This brief seeks the biaxial strain in the (010) plane that brings the band gap of Mg2GaAgSe4 (Pmn2_1) to 1.98 eV within 0.02 eV, using r2SCAN in VASP. Calculations are restricted to 0, +1.2, +2.4 and +3.6 %, with no values in between.

Starting at 0 % gives 2.06 eV. The search began at one end of the range, where the value came out too high. Moving to the only side left, +2.4 % gives 1.86 eV. The straight line through the two most recent runs meets the target at about +1.0 %. At +1.2 %, the nearest setting, the result is 1.97 eV. This is within the tolerance, so the search ends.

The complete set of runs, listed in the order performed, is as follows.

| strain (%) | band gap (eV) |
|---|---|
| 0 | 2.06 |
| 2.4 | 1.86 |
| 1.2 | 1.97 |